I look for the biaxial strain in the (001) plane that gives TaCo3Ru3W (P4mm) a mean nearest-neighbour distance of 2.569 Å, within 0.001 Å. Method: PBEsol, run in VASP 6.6.1. I can only run the calculation at -1.5, -0.75, 0, +0.75 and +1.5 %.

Starting point 0 %. Result: 2.575 Å. So far the result is too high. I know that stretching a crystal usually moves its atoms apart. That points to -0.75 %, and there I got 2.570 Å. That meets the target of 2.569 Å, and I end the search.